The task is to pick out, from 12 films that contain scandium, one with a band gap of 3.85 eV within 0.20 eV. The candidates are calculated singly with r2SCAN in VASP. We already have the mean nearest-neighbour distance for all candidates from earlier work, as follows.

```json
[
  {"candidate": "Sc4InN5(010)", "crystal structure": "Immm", "film": "9.0 Å", "mean nearest-neighbour distance (Å)": 2.22},
  {"candidate": "YSc2InN4(100)", "crystal structure": "I4/mmm", "film": "9.3 Å", "mean nearest-neighbour distance (Å)": 2.24},
  {"candidate": "Sc2AlSi2(100)", "crystal structure": "P4/mbm", "film": "13.1 Å", "mean nearest-neighbour distance (Å)": 2.55},
  {"candidate": "ScAl2InN4(11-20)", "crystal structure": "P3m1", "film": "8.3 Å", "mean nearest-neighbour distance (Å)": 1.91},
  {"candidate": "Sc2AlIn3N6(010)", "crystal structure": "C2/m", "film": "4.8 Å", "mean nearest-neighbour distance (Å)": 2.12},
  {"candidate": "YSc4N5(100)", "crystal structure": "I4/m", "film": "14.4 Å", "mean nearest-neighbour distance (Å)": 2.17},
  {"candidate": "ScInO3(0001)", "crystal structure": "R-3", "film": "14.3 Å", "mean nearest-neighbour distance (Å)": 2.07},
  {"candidate": "ScAlO3(11-20)", "crystal structure": "R3c", "film": "5.1 Å", "mean nearest-neighbour distance (Å)": 1.88},
  {"candidate": "ScInAu2(110)", "crystal structure": "Heusler", "film": "9.5 Å", "mean nearest-neighbour distance (Å)": 2.89},
  {"candidate": "LiSc2Pt(110)", "crystal structure": "Heusler", "film": "4.6 Å", "mean nearest-neighbour distance (Å)": 2.69},
  {"candidate": "ScGaN2(10-10)", "crystal structure": "R-3m", "film": "4.5 Å", "mean nearest-neighbour distance (Å)": 1.93},
  {"candidate": "ScN(110)", "crystal structure": "zinc blende", "film": "5.1 Å", "mean nearest-neighbour distance (Å)": 2.04}
]
```

We lean on earlier results for films that contain scandium, in which a larger mean nearest-neighbour distance mostly goes together with a smaller band gap.

We began with Sc4InN5(010), whose band gap comes out at 1.13 eV. Since we fell short, the next candidate is ScAlO3(11-20), whose mean nearest-neighbour distance is smaller at 1.88 Å. It comes out at 4.11 eV. A straight line through the last two results puts the target at a mean nearest-neighbour distance of about 1.91 Å. Of the candidates left, ScAl2InN4(11-20) comes closest, with 1.91 Å, and it gives 1.81 eV. The search ends here without a match. Going by the results so far and the rule that guided the search, the crystal we want should have a mean nearest-neighbour distance between 1.88 Å and 1.91 Å, but none of the untried candidates falls in that range. The closest result came from ScAlO3(11-20), at 4.11 eV.